This part of the data set records a search for the biaxial strain in the (100) plane that brings the volume per atom of Zn5HgTe6 (Cm) to 28.851 Å³, to within 0.050 Å³, using calculations with Stillinger-Weber in LAMMPS 22 Jul 2025. The settings available for runs are -3, -2, -1 and 0 %, and each run uses exactly one of them.

The search begins at 0 %, where the result is 29.201 Å³. The result up to here was too high. Given that stretching a crystal usually gives it more volume, the appropriate next setting was -2 %, and it gave 28.549 Å³. A linear estimate from the last two runs places the target near -1.1 %, so the next run is made at the nearest available setting, -1 %. It yields 28.874 Å³. With this the search was complete, since the result is within the tolerance.